Matching a wanted maximum zone-centre phonon frequency without LO shift across crystals of space group I-4m2

Among 14 crystals of space group I-4m2, we look for one with a maximum zone-centre phonon frequency without LO shift of 931.0 cm⁻¹, to within 30.0 cm⁻¹. Candidates are calculated one after another with PBE in VASP 6.6.1.

Previous calculations supply the volume per atom for all candidates. They are collected in the following table.

| candidate | volume per atom (Å³) |
|---|---|
| In2TlP3 | 27.1 |
| Be2HgTe2Se | 24.9 |
| Si2Sn | 25.2 |
| TaSi2BiO8 | 11.8 |
| ZrTiO4 | 13.1 |
| Si2Pb | 26.8 |
| Mg5Se3S2 | 25.3 |
| HfPtRuSi2 | 15.6 |
| Zr2TiSiO8 | 11.9 |
| In5Sb3As2 | 33.7 |
| Al2GaAs3 | 23.6 |
| Sc2GeS4 | 20.8 |
| Si2Ge | 21.4 |
| Zn2HgTe2Se | 29.7 |

Guide for the search: in earlier results for crystals of space group I-4m2, a larger volume per atom mostly came with a lower maximum zone-centre phonon frequency without LO shift.

1. We start with Zn2HgTe2Se and obtain 180.2 cm⁻¹.
2. Too low, so we move to a smaller volume per atom. For TaSi2BiO8, with 11.8 Å³, the result is 1019.6 cm⁻¹.
3. A straight line through the last two results puts the target at a volume per atom of about 13.7 Å³. Of the remaining candidates, ZrTiO4 comes nearest, at 13.1 Å³, and gives 635.2 cm⁻¹.
4. Below the target: the next choice is Zr2TiSiO8, with a smaller volume per atom of 11.9 Å³, giving 918.9 cm⁻¹.

The match is within the tolerance, so the search over crystals is complete.